At which biaxial strain in the (0001) plane does the in-plane stress of LaFe2BiO6 (R3) reach -2.3 GPa, within 0.5 GPa? This is answered with SevenNet-0 calculations in SevenNet. The calculations are limited to -2, -1, +1 and +2 %, and no other settings are possible.

At +2 % the result is 5.1 GPa.

So far the result is too high. From physics we know that more stretching needs more tensile stress. Following that, the next run is at +1 %, which gives 2.6 GPa.

From the last two results, a straight line meets the target at roughly -1.0 %. The run at -1 %, the closest available, gives -2.5 GPa.

This is within the tolerance, so the search stops here.